### Searching among crystals that contain aluminium for a prescribed band gap

The question here is which of 14 crystals that contain aluminium has a band gap of 6.63 eV, within 0.20 eV. The band gap is calculated with HSE06 in VASP 6.6.1, for one candidate at a time. All structures had first been relaxed with PBEsol, and the present calculations were carried out on these relaxed structures.

Each candidate's mean atomic mass is known beforehand, as the following table shows.

| candidate | structure | mean atomic mass (u) |
|---|---|---|
| AlP | wurtzite | 29 |
| ScAl2BiO6 | P4_2/mcm | 40 |
| Zn3Al3As2PS3 | Cm | 46 |
| Al6AsP5 | Pm | 33 |
| AlInCu2O4 | C2/m | 42 |
| TaNbAl2O8 | Imm2 | 38 |
| KNaAl2Ge2 | P4mm | 44 |
| AlGa3SbAs3 | P3m1 | 73 |
| MgAlInO4 | R3m | 33 |
| Al3GaO6 | R3 | 25 |
| Al3In2As3P2 | Imm2 | 60 |
| AlGaAsN | Pmm2 | 46 |
| YAlInN3 | Amm2 | 45 |
| Al6SbAs3P2 | P31m | 48 |

Earlier results for crystals that contain aluminium show that those with a higher mean atomic mass mostly have a smaller band gap. This guides the choice among the candidates. A first calculation, for KNaAl2Ge2, gives 0.00 eV. The value is below the target, and the next candidate is therefore Al3GaO6, whose mean atomic mass of 25 u is lower. Its result is 6.73 eV. The value lies within the tolerance, so this is the crystal the search was meant to find.